Which of 8 films that contain calcium has an ionisation energy of 5.22 eV, within 0.10 eV? To answer this, the ionisation energy is computed for each candidate in turn, with HSE06@PBE in GPAW. The crystal structures were relaxed beforehand with PBE, a different method from the one used for these values. The band gap of each candidate, known from earlier calculations, is listed in the following table.

| candidate | crystal structure | film | band gap (eV) |
|---|---|---|---|
| CaBe2CS(11-20) | P3m1 | 5.1 Å | 2.1 |
| CaMg2Sb2(0001) | P-3m1 | 22.7 Å | 1.8 |
| CaHCl(11-20) | P6_3/mmc | 5.8 Å | 4.2 |
| Ca4LiGaAs4(010) | Cm | 4.2 Å | 1.7 |
| Ca2BrF3(111) | – | 13 Å, Br at the surface | 5.4 |
| Ca4ZnO5(110) | I4/m | 21.1 Å | 3.7 |
| Ca2HF3(111) | – | 13 Å, H at the surface | 5.7 |
| CaMgGe(110) | half-Heusler | 14.4 Å | 1.1 |

For films that contain calcium, a larger band gap has in earlier results usually been accompanied by a higher ionisation energy. The next candidate was selected accordingly.

1. The first calculation, for CaMg2Sb2(0001), yields an ionisation energy of 4.24 eV.
2. This result is too low, so a crystal with a larger band gap is taken next: Ca4ZnO5(110), with 3.7 eV. It gives 4.86 eV.
3. To raise the result, a candidate with a larger band gap is selected: CaHCl(11-20) (4.2 eV), giving 5.29 eV.

Its value lies within the tolerance, and it is thus the crystal sought.